We ask what biaxial strain in the (0001) plane brings the density of Al2GaAsP2 (P3m1) to 3.44 g/cm³, allowing a deviation of 0.01 g/cm³. The answer is sought through calculations with LDA in CP2K. It should be kept in mind that the available settings are restricted to 0, +1, +2 and +3 %, and no calculation can be performed between or beyond them.

At 0 %, the starting point, the result is 3.49 g/cm³. It is known that stretching a crystal usually lowers its density. With the current value too high, this fixes the side on which the search must continue, and the run with +1 % returned 3.44 g/cm³. With this value inside the tolerance, the search comes to an end.